Target: a volume per atom of 24.328 Å³ for AgGaS2 (I-42d), within 0.200 Å³. Parameter: share of S replaced by Se. Method: PBEsol in GPAW. Only the settings 0, 25, 50, 75 and 100 % can be run.

The search starts at 50 %, with a result of 22.732 Å³. This is below the target. Since one run does not show which direction to take, a second run is made at 25 %. It gives 21.968 Å³. The result moved away from the target. A run on the opposite side, at 75 %, yields 23.460 Å³. The result moved toward the target without reaching it, so the setting is taken further to 100 %, giving 24.455 Å³. The deviation from the target is within the tolerance, which ends the search. By interpolation between the calculated points, exactly 24.328 Å³ corresponds to roughly 96.8 %.